**In2Ge2O7 (Fd-3m): finding the share of Ge replaced by Si that gives a chosen volume per atom**

Which share of Ge replaced by Si brings the volume per atom of In2Ge2O7 (Fd-3m) to 10.66 Å³, within 0.05 Å³? Calculations with PBE, carried out in Quantum ESPRESSO 7.5, settle this. Only the settings 0, 25, 50, 75 and 100 % can be computed.

At 0 %, the calculation yields 10.91 Å³. The opening run sat at one end of the range of settings. Its value is too high. This leaves only the settings on one side. The search continues with 50 %, which yields 10.38 Å³.

By a linear estimate, the target lies at about 24 %. The closest setting we can use is 25 %, which gives 10.64 Å³. The tolerance is satisfied. The search therefore ends.

The complete sequence of runs is given in the table that follows. Each row corresponds to one run, in chronological order.

| share replaced (%) | volume per atom (Å³) |
|---|---|
| 0 | 10.91 |
| 50 | 10.38 |
| 25 | 10.64 |